This section determines the thickness of a film with (11-20) faces at which the mean nearest-neighbour distance of Zn2AsBr (R3m) reaches 2.367 Å, within 0.001 Å, using LDA calculations in the unnamed code. Calculations are available only at the settings 4, 6.1, 8.1 and 10.1 Å.

The opening run is made at 6.1 Å and gives 2.357 Å. To learn which way to move from a value below the target, a second calculation is carried out at 4 Å. It gives 2.337 Å.

The direction was wrong. A run on the other side, at 8.1 Å, yields 2.364 Å. Continuing in the same direction, the next run at 10.1 Å gives 2.367 Å. With the result inside the tolerance, the search is complete after four runs.